Using AM05 in SIESTA 5.4.2, we calculate the band gap of candidates from a set of 14 crystals that contain rubidium, one at a time, until one lies within 0.10 eV of 1.25 eV.

We start from the mean nearest-neighbour distance of each candidate, which earlier calculations provide. The table shows the values.

```
candidate                   mean nearest-neighbour distance (Å)
Rb2GeS3 (C2/m)                                             2.60
Rb2MnF6 (Fm-3m)                                            2.10
RbBiO2 (C2/c)                                              2.32
RbCdBr3 (cubic perovskite)                                 3.00
RbIO4 (F-43m)                                              2.12
RbAu3PI (P3m1)                                             2.62
Rb2CdPbBr6 (P4/mmm)                                        3.02
Rb2CdPbF6 (P4/mmm)                                         2.45
RbNaHI (P4mm)                                              2.68
RbMg4As2P (P4/mmm)                                         2.79
RbPH2O4 (P2_1/m)                                           1.45
Rb2CdPbCl6 (P4/mmm)                                        2.87
Rb2GaInSe4 (I-42m)                                         2.74
Rb2CdPbI6 (P4/mmm)                                         3.24
```

For crystals that contain rubidium, earlier results suggest that the mean nearest-neighbour distance and the band gap move in opposite directions: a larger mean nearest-neighbour distance mostly means a smaller band gap. The choice of candidate follows this rule.

1. The first candidate is Rb2CdPbF6, and its band gap comes out as 1.58 eV.
2. We are above the target. The next crystal, Rb2GeS3, has a larger mean nearest-neighbour distance (2.60 Å) and gives 2.10 eV.
3. The result for Rb2GeS3 breaks the rule of thumb, a reminder that the mean nearest-neighbour distance is not the only factor. The search continues. Since the result is too high, the next candidate should have a larger mean nearest-neighbour distance. We take Rb2CdPbCl6 (2.87 Å) and get 1.16 eV.

This is the one we were looking for, found after three runs.